# Hunting through films that contain zinc for a target ionisation energy

My aim was a crystal with an ionisation energy of 5.800 eV, within 0.050 eV, chosen from 8 films that contain zinc. I calculated each candidate's ionisation energy in turn with PBEsol in GPAW.

The table below lists the band gap for every candidate, taken from earlier calculations.

```
candidate         crystal structure                    film  band gap (eV)
Zn2HgTe2Se(100)                Imm2                   4.3 Å          1.586
CaZnF4(010)                    Cmmm                   7.1 Å          4.769
Zn2CdSeS2(100)                I-4m2                   4.0 Å          2.222
TiZnO3(0001)                    R-3                   4.6 Å          2.767
ZnCd2Te3(010)                  Imm2                  13.5 Å          1.282
LiZnP(110)                        –  8 Å, Li at the surface          1.276
MgZn3O4(010)                     Cm                   4.9 Å          1.880
MgZnCd2S4(11-20)               P3m1                   4.0 Å          2.760
```

Earlier results for films that contain zinc show that those with a larger band gap mostly have a higher ionisation energy, and I used this to guide my choice.

The first candidate is MgZnCd2S4(11-20), and its ionisation energy comes out as 6.350 eV. The value is too high, so the next candidate has a smaller band gap: Zn2CdSeS2(100), at 2.222 eV, giving 5.792 eV. So this is the crystal the search was meant to find.